For CuSbS2 (Pnma), the share of Cu replaced by Ag is sought at which the lattice parameter b equals 3.8857 Å within a tolerance of 0.0040 Å. The lattice parameter b is calculated with HSE06 using VASP. Calculations are available only at 0, 25, 50, 75 and 100 %.

Initially, a run is made at 75 %. It returns 3.8614 Å. Since the result falls short of the target and the direction of the dependence is not yet known, a further run follows at 100 %. The result there is 3.8829 Å. This is within the tolerance of the target, and the search ends here.